**Protocol: finding a chosen elastic constant C33 within a set of crystals of three elements**

Which of 11 crystals of three elements has an elastic constant C33 of 495.30 GPa, within 10.00 GPa? The elastic constant C33 is calculated for one candidate at a time with PET-OMAD-S in UPET 0.3.1.

The following values of mean nearest-neighbour distance come from earlier calculations on the candidates.

```
candidate          mean nearest-neighbour distance (Å)
NaMo3O9 (P6/mmm)                                 1.966
Hf2MoN3 (P-3m1)                                  2.196
Zn2TeSe (P-4m2)                                  2.507
AuBiS2 (P-6m2)                                   2.393
LuCo3B2 (P6/mmm)                                 2.178
Hf3Si3N8 (R3)                                    1.800
CaCo2Ge2 (I4/mmm)                                2.456
In3AgAu2 (R3m)                                   2.755
GaInP2 (P-4m2)                                   2.417
AlCuSe2 (I-42d)                                  2.396
In3AsP2 (P3m1)                                   2.560
```

A guide for the search comes from earlier results for crystals of three elements. Within this group, a larger mean nearest-neighbour distance mostly goes with a lower elastic constant C33.

The first candidate is In3AgAu2, with an elastic constant C33 of 89.54 GPa. Because the last result falls short of the target, NaMo3O9 is taken next for its smaller mean nearest-neighbour distance of 1.966 Å. Its result is 498.91 GPa. That is within the tolerance, so this is the crystal the search was meant to find.